Calculations with SevenNet-l3i5+D3(BJ) in SevenNet, performed for one candidate at a time, were used to find which of 15 crystals that contain nitrogen has a volume per atom of 12.721 Å³, within 0.200 Å³. Already known for all candidates, the mean atomic mass is shown below.

```
candidate         mean atomic mass (u)
Li3N (P6/mmm)                     8.71
YAlN2 (C2/m)                     35.98
Si5GeN8 (R-3m)                   23.22
YAl3N4 (C2/m)                    28.23
Ge2SiN4 (Pm)                     32.77
Sc4InN5 (R-3m)                   36.47
Y6ScInN8 (C2/m)                  50.33
YAl2Ga2InN6 (C2)                 40.10
InBPN (R3m)                      42.65
GaAlN2 (Pmn2_1)                  31.18
RbN3 (R-3m)                      31.87
ScAl2GaN4 (P4mm)                 28.08
Hf2N2O (P-1)                     80.20
Y2AlN3 (Immm)                    41.14
Al3InN4 (Amm2)                   31.47
```

Earlier results for crystals that contain nitrogen show that those with a higher mean atomic mass mostly have a larger volume per atom, and this trend guided the choice of candidates. The first candidate, Ge2SiN4, gives a volume per atom of 11.769 Å³. The result falls short of the target. Moving to a higher mean atomic mass, we calculated Sc4InN5 (36.47 u) and obtained 11.513 Å³. Against the expected trend, Sc4InN5 moved the result further from the target. Since the mean atomic mass does not account for everything, we continued. With the value below the target, we turned to Y2AlN3, whose mean atomic mass is higher at 41.14 u, giving 12.588 Å³. This crystal is therefore the one sought, and the search ended after three runs.